Runs with PBEsol in the unnamed plane-wave code are to find the shear strain ε_xz at which the shortest interatomic distance of CuAu (P4/mmm) is 2.658 Å, within 0.002 Å. The settings are limited to 0, +0.29, +0.57, +0.86, +1.14, +1.43, +1.71 and +2 %.

Beginning at 0 %: 2.680 Å. Since the first run already sat at an end of the range and came out too high, the search can only move the other way. +0.86 % gives 2.664 Å. By a linear estimate the target lies at about +1.18 %. Next run at +1.14 %, the nearest setting: 2.659 Å. This lies within tolerance. No further runs are needed.